## Biaxial strain in the (001) plane required for a target density in NiRuGe2 (Pmc2_1)

For NiRuGe2 (Pmc2_1), the biaxial strain in the (001) plane giving a density of 8.90 g/cm³, within 0.02 g/cm³, is located through r2SCAN calculations in VASP 6.6.1. Only the following settings are available for runs: -1.2, 0, +1.2 and +2.4 %.

Run 1 is at +2.4 %: 8.78 g/cm³. Stretching a crystal usually lowers its density. As the value is too low, +1.2 % is the next setting to try. It gives 8.91 g/cm³. With this result inside the tolerance, the search ends. It took two runs. An interpolation between runs puts the exact value of 8.90 g/cm³ near +1.29 %.